This page records a search for the biaxial strain in the (001) plane that brings the mean nearest-neighbour distance of SiGe (Imm2) to 2.3938 Å (tolerance 0.0020 Å), using Tersoff as implemented in LAMMPS. Only the following settings can be computed: -2, -1, 0, +1 and +2 %.

A first calculation at 0 % gives a value of 2.3839 Å. The result up to this point is too low. Given that stretching a crystal usually moves its atoms apart, the setting +2 % is taken next, and it gives 2.4030 Å. A straight line through the last two runs reaches the target at about +1.0 %. The nearest available setting, +1 %, gives 2.3945 Å. The result is within the tolerance, so no further runs are needed. The search required three runs in total.